Here we search among 13 bismuth-doped crystals for a change in volume per atom of 0.44 %. A result within 0.10 % counts as a match. We calculate the candidates one after another with HSE06 in the unnamed plane-wave code. The table below lists the distance to the site's neighbours of each candidate, known from earlier calculations.

```
candidate    crystal structure                      defect  mean distance to neighbours (Å)
GeO2                    P3_121  Bi-doped, cell of 27 atoms                            2.083
BaSc2Se4O12                P-1  Bi-doped, cell of 38 atoms                            2.017
HgZnTe2                  I-42d  Bi-doped, cell of 32 atoms                            2.778
BeSe               zinc blende  Bi-doped, cell of 54 atoms                            2.722
Sr4SnO6                   R-3c  Bi-doped, cell of 44 atoms                            2.236
MgCd2Hg2Te5              I-4m2  Bi-doped, cell of 30 atoms                            2.834
MgO2                      Pa-3  Bi-doped, cell of 48 atoms                            2.337
NbC                  rock salt  Bi-doped, cell of 32 atoms                            2.330
MoN                    WC type  Bi-doped, cell of 36 atoms                            2.403
CaRuPb2O6                  R-3  Bi-doped, cell of 30 atoms                            2.356
CdSnO3                    Pnma  Bi-doped, cell of 40 atoms                            2.167
Cu2ZnSnS4                  I-4  Bi-doped, cell of 40 atoms                            2.600
IrSn2                 fluorite  Bi-doped, cell of 24 atoms                            2.805
```

Earlier results for bismuth-doped crystals show that those with a larger distance to the site's neighbours mostly have a smaller change in volume per atom. We can use this to guide our choice among the candidates.

First we take Bi-doped MoN, for which the change in volume per atom is 3.98 %. To bring the value down, a crystal with a larger distance to the site's neighbours is needed. Bi-doped MgCd2Hg2Te5, with a distance to the site's neighbours of 2.834 Å, gives 0.47 %. We can stop here: this crystal meets the target of 0.44 %.